We want to find, among 9 crystals that contain arsenic, one with a mean nearest-neighbour distance of 2.4540 Å, give or take 0.0200 Å. I calculate the mean nearest-neighbour distance with PBEsol in VASP 6.6.1 for one candidate after the other. We already know the mean atomic mass of all the candidates. They are listed here:

```
candidate       structure  mean atomic mass (u)
Cd2GeSnAs4          I-42m                  89.5
DyAs            rock salt                 118.7
Mg3BiAs2P           P-6m2                  66.1
LaLuBiAs              R3m                 149.4
SrV2As2             P-3m1                  67.9
AlGa10InSb8As4         P1                  88.0
AlGa3AsP3            Amm2                  50.5
Al4SbAs2P            Amm2                  51.3
AgSnAs           P4_2/mmc                 100.5
```

The choice was guided by earlier results for crystals that contain arsenic, where those with a higher mean atomic mass mostly had a larger mean nearest-neighbour distance.

1. Starting with Mg3BiAs2P, the result was 2.5630 Å.
2. Since the result is above the target, I moved to a lower mean atomic mass and took AlGa3AsP3 (50.5 u), which gave 2.3667 Å.
3. From the two latest results, a straight line suggests a mean atomic mass of roughly 57.4 u. Among the remaining candidates, Al4SbAs2P is closest with 51.3 u. Its result was 2.4442 Å.

Since that is close enough to 2.4540 Å, this crystal is the one the search was meant to find, and the search ends after three runs.